We seek the biaxial strain in the (001) plane at which HfSi2SnO8 (Imm2) has a mean nearest-neighbour distance of 1.8115 Å, within 0.0004 Å. The answer comes from r2SCAN calculations in VASP 6.6.1. The available settings are -0.8, 0, +0.8 and +1.6 %. No others can be used.

At 0 %, the first run yields 1.8060 Å.

A value that is too low calls for a change of setting. Since stretching a crystal usually moves its atoms apart, the change went toward +0.8 %. This gave 1.8088 Å.

By a linear estimate from the last two runs, the target lies near +1.57 %. The closest setting is +1.6 %. Its result is 1.8116 Å.

This meets the target of 1.8115 Å within the tolerance. The search ends after three runs.

The following table gives every run, in the order of calculation.

| strain (%) | mean nearest-neighbour distance (Å) |
|---|---|
| 0 | 1.8060 |
| 0.8 | 1.8088 |
| 1.6 | 1.8116 |